**Finding a crystal with a given maximum zone-centre phonon frequency without LO shift among crystals of space group P6_3mc**

The task: among 12 crystals of space group P6_3mc, find one with a maximum zone-centre phonon frequency without LO shift of 305.3 cm⁻¹, give or take 20.0 cm⁻¹. Each candidate is calculated separately with PET-MAD-S 1.6, using UPET 0.3.1.

From earlier calculations we already know the volume per atom of every candidate:

| candidate | volume per atom (Å³) |
|---|---|
| ZnHgS2 | 22.672 |
| ZnTlGe | 25.393 |
| SiGe | 21.407 |
| MgTe | 33.773 |
| TiGeC2 | 12.587 |
| HgTe | 35.582 |
| WSiC2 | 11.394 |
| ZnTe | 28.519 |
| NaHgP | 25.419 |
| MgBeSe2 | 21.600 |
| LiAlPBr | 24.743 |
| SiGe3 | 22.134 |

To choose the next candidate, we use a trend from earlier results for crystals of space group P6_3mc: where the volume per atom is larger, the maximum zone-centre phonon frequency without LO shift is mostly lower.

Our first calculation is for SiGe3, and it gives a maximum zone-centre phonon frequency without LO shift of 391.9 cm⁻¹. Since the result exceeds the target, the next candidate has a larger volume per atom. This is LiAlPBr (24.743 Å³), which gives 585.2 cm⁻¹. This time the rule of thumb failed: LiAlPBr took us further from the target. The volume per atom alone does not decide the outcome. Since the result exceeds the target, the next candidate has a larger volume per atom. This is MgTe (33.773 Å³), which gives 292.3 cm⁻¹. So this crystal is the one we were looking for.